To find the share of Pb replaced by Hg giving PbS (rock salt) a lattice parameter a of 5.8103 Å (tolerance 0.0200 Å), a series of PBEsol calculations was carried out in VASP 6.6.1. Calculations are available only at 0, 25, 50, 75 and 100 %.

The first run, at 50 %, gives 5.6855 Å. This lies below the target. To establish the direction, a second run is carried out at 75 %, which gives 5.5705 Å. The last two runs, joined by a straight line, reach the target at approximately 23 %. The next run is therefore at 25 %, which gives 5.7998 Å. The result is within the tolerance, and no further runs are needed.

Each calculation mentioned above appears in the following table, ordered as it was run.

| share replaced (%) | a (Å) |
|---|---|
| 50 | 5.6855 |
| 75 | 5.5705 |
| 25 | 5.7998 |